# LiNbO3 (R3c): dependence of the in-plane stress on biaxial strain in the (11-20) plane

Calculations with N12 in VASP were used to find the biaxial strain in the (11-20) plane that brings the in-plane stress of LiNbO3 (R3c) to −1.174 GPa within 0.200 GPa. The computed settings are restricted to -1, -0.5, +0.5 and +1 %.

The initial calculation at −1 % yields −2.555 GPa. Because more stretching needs more tensile stress and the present value is too low, setting +0.5 % was taken next. It gave 1.234 GPa. The last two results, connected by a straight line, meet the target at about −0.45 %. At −0.5 %, the closest available setting, the result is −1.222 GPa. This value lies within the tolerance of the target, and the search stops here.